Out of 8 crystals of space group P4/mmm that contain ruthenium, we look for one with a c-axis Drude plasma energy of 4.9 eV, within 0.2 eV, and compute the c-axis Drude plasma energy one candidate at a time with PBE in VASP 6.6.1. Earlier calculations tell us the Fermi velocity of all the candidates. Let us write them down.

```
candidate	mean Fermi velocity (×10⁵ m/s)
Co2NiRu	2.48
HfRu2Ge	2.77
TaCo2Ru	3.15
TaCu2Ru	3.48
NbCo2Ru	3.22
PdRu	3.72
Co2IrRu	3.94
Ti2AlRu	2.15
```

If we look at earlier results for crystals of space group P4/mmm that contain ruthenium, a higher Fermi velocity mostly comes with a higher c-axis Drude plasma energy. We choose the next candidate with that in mind.

Our first calculation, for NbCo2Ru, gives a c-axis Drude plasma energy of 5.6 eV. The result is above the target, so we go for a lower Fermi velocity. With HfRu2Ge, at 2.77 ×10⁵ m/s, we get 1.8 eV. Fitting a straight line to the last two results, we land at a Fermi velocity of roughly 3.14 ×10⁵ m/s. Among those left, TaCo2Ru is closest with 3.15 ×10⁵ m/s, and it gives 5.5 eV. We stop the search at this point. Every result so far, read together with the search rule, points to a Fermi velocity from 2.77 ×10⁵ m/s to 3.15 ×10⁵ m/s. None of the remaining candidates sits in that interval. Of everything we computed, TaCo2Ru comes closest with 5.5 eV.